Which of 14 crystals that contain nitrogen has a band gap of 1.06 eV, within 0.10 eV? To find out, I calculated the band gap for one candidate at a time. I used PBE in GPAW 26.7.0. Before these calculations, all structures were relaxed with PBEsol.

The table below shows the known mean atomic mass of each candidate.

```
candidate   structure  mean atomic mass (u)
AlGa2In3N6       Amm2                 49.58
HfTaN2          P-3m1                 96.86
AlGa4InN6        P3m1                 42.06
NbV2N3          P-62m                 39.47
AlGaAsN          P3m1                 46.41
ZrTi2WN4         P2/m                 53.35
Ga3As2N          P3m1                 62.17
AlB3N4           P3m1                 14.43
HfSi2N4            Pm                 41.53
Hf3Ge3N8          P-6                 61.82
Li4ScNbN4        P2/m                 22.16
Y3AlGa2N6          Cm                 43.10
Sc3InN4         P-6m2                 38.21
HfIn3N4         Pm-3m                 72.37
```

We use a trend to guide the search. For crystals that contain nitrogen, earlier results link a higher mean atomic mass to a smaller band gap in most cases.

I started with Ga3As2N. The calculation gives 0.00 eV. The last result is below the target. So I looked for a lower mean atomic mass. AlGa4InN6 has a mean atomic mass of 42.06 u and gives 1.09 eV. The target of 1.06 eV is met within the tolerance. The search over crystals took two runs.